Task: among 10 crystals of space group I4_1/amd, find one with a maximum zone-centre phonon frequency without LO shift of 1009.6 cm⁻¹, within 30.0 cm⁻¹. Each candidate is calculated in turn with HSE06 in the unnamed code. Earlier calculations give the volume per atom of each candidate. The table lists them.

| candidate | volume per atom (Å³) |
|---|---|
| BaCu2O2 | 16.634 |
| LuVO4 | 12.809 |
| LaGa2 | 23.882 |
| ZrSiO4 | 10.885 |
| Ti2N | 12.372 |
| LaSi2 | 21.654 |
| LaGe2 | 23.948 |
| HfSiO4 | 10.788 |
| SrAg2S2 | 24.297 |
| Sn | 27.346 |

We choose by volume per atom. For crystals of space group I4_1/amd, a larger volume per atom has mostly gone with a lower maximum zone-centre phonon frequency without LO shift.

First candidate: SrAg2S2. Result: 339.5 cm⁻¹.

That is too low. So a crystal with a smaller volume per atom is next: Ti2N, with 12.372 Å³. It gives 656.0 cm⁻¹.

Below the target. The next candidate, HfSiO4, has a smaller volume per atom of 10.788 Å³. It gives 1030.3 cm⁻¹.

This is the crystal we were looking for.